This section determines the pressure at which the volume per atom of MgZn3S4 (Pm-3m) reaches 15.29 Å³, within 0.06 Å³. The answer is obtained from LDA calculations in SIESTA. The available runs are restricted to the settings 0, 2.5, 5, 7.5 and 10 GPa.

The initial run is made at 0 GPa and gives 15.96 Å³.
The last value was too high. Because pressure lowers the volume per atom, the search continued at 5 GPa, where the value is 15.28 Å³.
The value is within the tolerance of the target, so the search stops here, after two runs in total.